**Which of the tellurium vacancies in crystals that contain tellurium had the wanted defect formation energy**

To find which of 10 tellurium vacancies in crystals that contain tellurium reached a defect formation energy of 1.518 eV, within 0.060 eV, candidates were calculated singly with PBE+D3(BJ) in the unnamed plane-wave code. The maximum shift of a host atom of the candidates had been calculated before, and the values appear in the table below.

\begin{tabular}{lrrr}
\hline
candidate & crystal structure & defect & max. shift of a host atom (Å) \\
\hline
TiMoTe2Se2 & P3m1 & Te vacancy (next to 3 Ti), cell of 23 atoms & 0.69 \\
Sb4Te3S3 & P1 & Te vacancy (site 3 of 3), cell of 39 atoms & 0.47 \\
In2TeSe & Cm & Te vacancy (site 2 of 4), cell of 31 atoms & 0.95 \\
Sb4Te3Se3 & C2/m & Te vacancy (6-fold site), cell of 29 atoms & 0.29 \\
BiSb3Te3S3 & R3m & Te vacancy (next to 3 Sb), cell of 29 atoms & 0.40 \\
PtSnTe4 & P2/m & Te vacancy (next to 2 Pt and 1 Sn), cell of 23 atoms & 0.57 \\
Bi2Te3 & R-3m & Te vacancy (3-fold site), cell of 34 atoms & 0.20 \\
HfTeS & P3m1 & Te vacancy (site 1 of 4), cell of 35 atoms & 0.24 \\
MoTe2 & P2\_1/m & Te vacancy (site 1 of 4), cell of 23 atoms & 0.25 \\
Bi3Te2Se & P3m1 & Te vacancy (site 4 of 4), cell of 35 atoms & 0.32 \\
\hline
\end{tabular}

The choice of candidates drew on a pattern seen earlier in tellurium vacancies in crystals that contain tellurium: where the maximum shift of a host atom was larger, the defect formation energy was mostly lower.

First came the Te vacancy in Sb4Te3S3, and its defect formation energy turned out to be 1.312 eV. The result fell short, so a crystal with a smaller maximum shift of a host atom came next. The Te vacancy in BiSb3Te3S3, at 0.40 Å, gave 1.446 eV. The last two points, on a straight line, placed the target at a maximum shift of a host atom of about 0.36 Å. Among those left, the Te vacancy in Bi3Te2Se with 0.32 Å came closest. Its result was 1.910 eV. That was where the search stopped. Both the earlier results and the guiding rule pointed to a maximum shift of a host atom between 0.32 Å and 0.40 Å, but none of the remaining candidates sat in that window. The Te vacancy in BiSb3Te3S3 had come closest, at 1.446 eV.